# Determination of the biaxial strain in the (001) plane at which ScOF (P2_1/c) attains a target band gap

The aim was to find the biaxial strain in the (001) plane for which the band gap of ScOF (P2_1/c) equals 4.489 eV to within 0.007 eV. To this end, optB86b-vdW calculations were run with VASP. Structural relaxation had been performed with r2SCAN before the calculations reported here. Calculations can be performed only at the following settings: -1, 0, +1 and +2 %.

A first calculation was made at −1 %, yielding 4.508 eV.

A value above the target was obtained in the first run, which used a setting at one end of the range. The search is therefore continued on the one remaining side, with 0 %. The result is 4.491 eV.

The target of 4.489 eV is thus met within the tolerance, and the search is ended after two runs.